Our goal is a crystal with a Young's modulus of 97.0 GPa, within 2.0 GPa, among 10 crystals that contain indium. With r2SCAN+SOC in the unnamed plane-wave code, we calculate one candidate at a time until we find one. For every candidate the mean nearest-neighbour distance is known from earlier calculations, and the table below summarises these values.

```
candidate,mean nearest-neighbour distance (Å)
Y2InPb5 (I4/mmm),3.38
AlIn2Sb3 (P-3m1),2.95
InP (rock salt),2.75
GaInBiAs (R3m),2.58
InN (rock salt),2.33
LaIn3 (Cu3Au type),3.37
GaInSbAs (R3m),2.55
LuIn3 (Cu3Au type),3.22
InSb (rock salt),3.05
Ga3In2As5 (C2),2.49
```

Since earlier results for crystals that contain indium show that those with a larger mean nearest-neighbour distance mostly have a lower Young's modulus, we let the mean nearest-neighbour distance guide our choice. The first candidate is GaInBiAs, and the calculation gives 61.2 GPa. Since we are below the target, the next candidate should have a smaller mean nearest-neighbour distance. We choose InN, whose mean nearest-neighbour distance is 2.33 Å, and get 274.7 GPa. A straight line through the last two results puts the target at a mean nearest-neighbour distance of about 2.54 Å. Of the candidates left, GaInSbAs is closest, at 2.55 Å. It gives 78.7 GPa. A straight line through the last two results puts the target at a mean nearest-neighbour distance of about 2.53 Å. Nearest remaining: Ga3In2As5 (2.49 Å), which gives 97.1 GPa. This is the crystal we wanted, found after four runs.